We sought, among 11 crystals that contain hafnium, one with a band gap of 4.1 eV, within 0.2 eV. The band gap was calculated for one candidate at a time, using optB88-vdW in VASP. All calculations were performed on structures relaxed beforehand with PBEsol.

For every candidate, the mean atomic mass is available beforehand, as listed below.

```json
[
  {"candidate": "Hf3SiO8", "structure": "C2/m", "mean atomic mass (u)": 57.6},
  {"candidate": "HfTi5N6", "structure": "P-6m2", "mean atomic mass (u)": 41.8},
  {"candidate": "Sr2ZrHfO6", "structure": "Pmna", "mean atomic mass (u)": 54.1},
  {"candidate": "Hf2VRu3Si3", "structure": "Amm2", "mean atomic mass (u)": 88.4},
  {"candidate": "ZrHfSn2O8", "structure": "P-1", "mean atomic mass (u)": 52.9},
  {"candidate": "Hf2TiSnO8", "structure": "Immm", "mean atomic mass (u)": 54.3},
  {"candidate": "Hf3TiS8", "structure": "I-42m", "mean atomic mass (u)": 70.0},
  {"candidate": "Hf2Mo3N5", "structure": "R-3m", "mean atomic mass (u)": 71.5},
  {"candidate": "Zr2HfTiN4", "structure": "I4/mmm", "mean atomic mass (u)": 58.1},
  {"candidate": "ZrHfSiO6", "structure": "P2", "mean atomic mass (u)": 43.8},
  {"candidate": "HfCdB2O6", "structure": "R-3", "mean atomic mass (u)": 40.9}
]
```

Among crystals that contain hafnium, a higher mean atomic mass has mostly gone with a smaller band gap in earlier results. The search was guided by this relation.

The first candidate, Hf3TiS8, gives a band gap of 0.7 eV. The result falls short of the target. Moving to a lower mean atomic mass, we calculated HfTi5N6 (41.8 u) and obtained 0.0 eV. The result for HfTi5N6 moved away from the target, contrary to the rule of thumb, so the mean atomic mass is evidently not the only factor. The search continues. With the value below the target, we turned to HfCdB2O6, whose mean atomic mass is lower at 40.9 u, giving 4.1 eV. Accordingly, this is the crystal being sought, found after three runs.